Screening crystals of two elements by maximum zone-centre phonon frequency without LO shift

I searched 11 crystals of two elements for a maximum zone-centre phonon frequency without LO shift of 394.0 cm⁻¹, allowing 10.0 cm⁻¹ either way, calculating one candidate at a time with LDA in GPAW.

Here are the candidates with their mean nearest-neighbour distance, as found in earlier calculations:

| candidate | structure | mean nearest-neighbour distance (Å) |
|---|---|---|
| TaW | Fd-3m | 2.756 |
| SiGe3 | R3m | 2.398 |
| OsP4 | P2_1/c | 2.205 |
| YMg | CsCl type | 3.206 |
| HfB2 | P6/mmm | 2.021 |
| Li2S | antifluorite | 2.426 |
| HfRu | CsCl type | 2.755 |
| AlAs | rock salt | 2.608 |
| LiBi | P4/mmm | 3.123 |
| RuSi | P2_13 | 2.369 |
| GeSe | R3m | 2.647 |

I chose candidates using a trend from earlier results for crystals of two elements. Within this group, a larger mean nearest-neighbour distance is mostly accompanied by a lower maximum zone-centre phonon frequency without LO shift.

1. The first candidate was OsP4. Its maximum zone-centre phonon frequency without LO shift came out as 526.3 cm⁻¹.
2. Too high. I picked Li2S next, with a larger mean nearest-neighbour distance of 2.426 Å, and obtained 397.0 cm⁻¹.

That matches the target of 394.0 cm⁻¹ within the tolerance, which makes this crystal the one sought. The search took two runs.